## Searching for a wanted Young's modulus across crystals that contain titanium

Among 12 crystals that contain titanium, we look for one whose Young's modulus comes to 89.0 GPa, allowing 10.0 GPa either way. We calculate the Young's modulus with PET-OMat-S in UPET, one crystal at a time.

Here are the candidates together with their formation energies, taken from earlier calculations.

| candidate | structure | formation energy (eV/atom) |
|---|---|---|
| CaTiCo10 | P6/mmm | 0.0656 |
| TiTaSiGe | Pmmn | −0.3363 |
| Ti2VC2N | I4mm | −1.0371 |
| Ti3Cr3Al2C4 | P3m1 | −0.4573 |
| TiTaMo4 | Amm2 | −0.1076 |
| TiTaVC3 | I4mm | −0.6681 |
| TiTaC | P3m1 | −0.6366 |
| TiCrSb2 | P-3m1 | −0.1623 |
| Hf3Ti2N5 | Immm | −1.7848 |
| Ti3MoN2 | C222 | −1.1021 |
| Ti2TaCrC2 | P6_3/mmc | −0.4766 |
| TiWCS | P-6m2 | −0.6859 |

Let us use what is already known about crystals that contain titanium. For these crystals, earlier results show that a higher formation energy mostly comes with a lower Young's modulus, and this helps us decide which candidate to try.

First we take Ti3MoN2, for which the Young's modulus is 218.2 GPa.

To bring the value down, a crystal with a higher formation energy is needed. Ti2TaCrC2, with a formation energy of −0.4766 eV/atom, gives 281.2 GPa.

This is further from the target than before, which the rule of thumb did not predict for Ti2TaCrC2. Clearly, other things besides the formation energy play a part. We keep searching. Since the value exceeds the target, the next candidate should have a higher formation energy. The calculation for TiTaMo4, whose formation energy is −0.1076 eV/atom, gives 170.1 GPa.

The result is above the target. Moving to a higher formation energy leads to CaTiCo10, whose formation energy is 0.0656 eV/atom. The calculation gives 85.6 GPa.

CaTiCo10 meets the target with 85.6 GPa. The search took four runs.